Among 12 crystals of space group C222_1, a crystal with a band gap of 2.91 eV, within 0.20 eV, was sought. Candidates were calculated one after another with PBE in VASP.

Earlier calculations had already given the mean nearest-neighbour distance of every candidate. These values were as follows.

| candidate | mean nearest-neighbour distance (Å) |
|---|---|
| GaIn2Sb3 | 2.76 |
| Li2CdSiO4 | 1.80 |
| TiSiO4 | 1.69 |
| Al3As2P | 2.42 |
| ZrSiO4 | 1.74 |
| Sc3TaO7 | 2.03 |
| AlGa2AsPN | 2.14 |
| SnSiO4 | 1.69 |
| In3SbP2 | 2.64 |
| TiAl2Co2W | 2.51 |
| GePb3C2 | 2.42 |
| TiTaSiC3 | 1.97 |

Among crystals of space group C222_1, a larger mean nearest-neighbour distance had mostly gone with a smaller band gap in earlier results, and the candidates were chosen accordingly.

1. First, GaIn2Sb3 was calculated, giving 0.00 eV.
2. The result fell short of the target, and AlGa2AsPN, whose mean nearest-neighbour distance was 2.14 Å, was chosen for its smaller mean nearest-neighbour distance. It gave 0.70 eV.
3. A result that low called for a smaller mean nearest-neighbour distance. The next candidate, TiSiO4, with a mean nearest-neighbour distance of 1.69 Å, gave 3.80 eV.
4. A linear estimate from the last two results placed the target near a mean nearest-neighbour distance of 1.82 Å. The closest remaining candidate was Li2CdSiO4, at 1.80 Å, which gave 2.89 eV.

The result matched the target of 2.91 eV within the tolerance, so this crystal was the one sought.